For AlN (zinc blende), we seek the share of N replaced by P at which the lattice parameter a equals 5.3192 Å within 0.0600 Å, using PBEsol calculations in VASP 6.6.1. For reference, the available settings are 0, 25, 50, 75 and 100 %, and no others.

At 25 %, the first calculation yields 4.6560 Å. This is too low. One run does not show which way to go, so a second run is made at 0 %. It gives 4.3776 Å. A straight line through the last two runs reaches the target at about 85 %. The nearest available setting is 75 %, which gives 5.1795 Å. The value moved toward the target but did not reach it. Going further, to 100 %, gives 5.4712 Å. The search stops here with no setting found. The target of 5.3192 Å falls between the results for the neighbouring settings 75 % and 100 %, but both miss the tolerance. The closest result is 5.1795 Å, for 75 %. Between them, a straight line reaches the target at about 87 %.